**Searching films with (010) faces that contain oxygen for one with the wanted ionisation energy**

My goal was to find, among 9 films with (010) faces that contain oxygen, one whose ionisation energy comes to 7.216 eV within 0.100 eV. I ran PBE calculations in Quantum ESPRESSO 7.5 for one candidate at a time. I already had the mean nearest-neighbour distance of every candidate from previous calculations, listed below.

| candidate | crystal structure | film | mean nearest-neighbour distance (Å) |
|---|---|---|---|
| ZrTiPb2O6(010) | Amm2 | 4.0 Å | 1.98 |
| LaBO3(010) | P2_1/m | 5.1 Å | 1.56 |
| LiPbIO(010) | C2/m | 6.1 Å | 2.15 |
| Ba2PdO3(010) | Immm | 4.1 Å | 2.20 |
| Bi4PClO4(010) | C2/m | 7.8 Å | 2.29 |
| Ba2LaNbO6(010) | C2/m | 6.1 Å | 2.15 |
| ZrTiO4(010) | Pc | 10.0 Å | 1.90 |
| HfTiO4(010) | Pc | 10.0 Å | 1.89 |
| Si2N2O(010) | Cmc2_1 | 8.3 Å | 1.65 |

From what we already know about films with (010) faces that contain oxygen, a lower ionisation energy usually comes with a larger mean nearest-neighbour distance. That guided the next pick. For Bi4PClO4(010), my first calculation, I got 4.539 eV. That was too low. I tried HfTiO4(010) next, with a mean nearest-neighbour distance of 1.89 Å, which is smaller, and found 7.224 eV. That makes this the crystal I was after, matching 7.216 eV closely enough.